At which biaxial strain in the (0001) plane does SnS2 (CdI2 type) attain a minimum direct gap of 2.65 eV within 0.03 eV? I address this question with G0W0@LDA in ABINIT. All structures were relaxed with PBE+D3(BJ) prior to the calculations reported here. Only the settings -0.8, 0, +0.8 and +1.6 % could be computed, so the answer has to be chosen from among them.

I start at 0 % and obtain 2.57 eV.

Since the result is too low and one run does not indicate the direction, I add a run at +1.6 %, which gives 2.12 eV.

The previous step led away from the target. A run on the other side, at -0.8 %, yields 2.74 eV.

I end this search without a suitable setting. The target of 2.65 eV falls between the results of the neighbouring settings -0.8 % and 0 %, and both lie outside the tolerance. The better of them is 0 %, giving 2.57 eV. A straight-line estimate between them puts the target near -0.38 %.